For a set of 11 crystals that contain titanium, the task is to find one with a density of states near the Fermi level of 0.32 states/eV per atom, within 0.03 states/eV per atom. Candidates are calculated one by one with WC in GPAW. Earlier calculations give the following values of volume per atom for the candidates.

<table>
<tr><th>candidate</th><th>structure</th><th>volume per atom (Å³)</th></tr>
<tr><td>TiTaC</td><td>P3m1</td><td>13.21</td></tr>
<tr><td>Ti2AlW</td><td>P4/mmm</td><td>15.81</td></tr>
<tr><td>TiSi2</td><td>Fddd</td><td>13.91</td></tr>
<tr><td>TiTaC2</td><td>P4/mmm</td><td>10.53</td></tr>
<tr><td>TiTaWMo</td><td>Cmm2</td><td>16.08</td></tr>
<tr><td>Ti2TaC3</td><td>P-3m1</td><td>10.34</td></tr>
<tr><td>TiIn</td><td>P4/mmm</td><td>18.38</td></tr>
<tr><td>TiMo</td><td>CsCl type</td><td>15.34</td></tr>
<tr><td>TiC</td><td>P6_3/mmc</td><td>11.84</td></tr>
<tr><td>TiAl</td><td>P4/nmm</td><td>16.15</td></tr>
<tr><td>Zr2TiAl</td><td>P4/mmm</td><td>19.32</td></tr>
</table>

The next candidate was chosen using a trend from earlier results for crystals that contain titanium: a larger volume per atom mostly goes with a higher density of states near the Fermi level. The first candidate is Ti2TaC3, and its density of states near the Fermi level comes out as 0.26 states/eV per atom. Because this is too low, we move to a larger volume per atom and calculate TiTaC2, whose volume per atom is 10.53 Å³. This gives 0.30 states/eV per atom. The search stopped here, since this crystal gives the required value within the tolerance.